Which of 11 films with (010) faces reaches an ionisation energy of 5.8 eV, within 0.1 eV? Candidates are calculated one after another with LDA in CP2K. All structures had been relaxed with PBEsol before these calculations. The table lists the band gap of every candidate, taken from earlier calculations.

| candidate | crystal structure | film | band gap (eV) |
|---|---|---|---|
| Pb5Te2Se2S(010) | R3m | 8.8 Å | 0.931 |
| Ga2In2BiP3(010) | Cm | 8.2 Å | 0.940 |
| K3Na2Cl5(010) | Immm | 12.1 Å | 4.774 |
| ScInN2(010) | C2/m | 6.5 Å | 0.311 |
| Ga3AlN4(010) | Cm | 7.9 Å | 1.935 |
| Sc2InN3(010) | Immm | 4.5 Å | 1.385 |
| AlGa2AsP2(010) | Cm | 7.8 Å | 1.097 |
| GaCuSeS(010) | Cc | 3.8 Å | 1.953 |
| Sc3AlN4(010) | C2/m | 7.7 Å | 0.508 |
| Al2GaBSb2As2(010) | Cm | 10.0 Å | 0.678 |
| La2ScInO6(010) | P2_1/c | 8.5 Å | 2.552 |

For films with (010) faces, earlier results link a larger band gap to a higher ionisation energy in most cases. This trend guides which candidate comes next. First run: K3Na2Cl5(010), giving 6.5 eV. GaCuSeS(010) follows, chosen for its smaller band gap of 1.953 eV. Result: 5.8 eV. Search complete: GaCuSeS(010), with 5.8 eV, after two runs.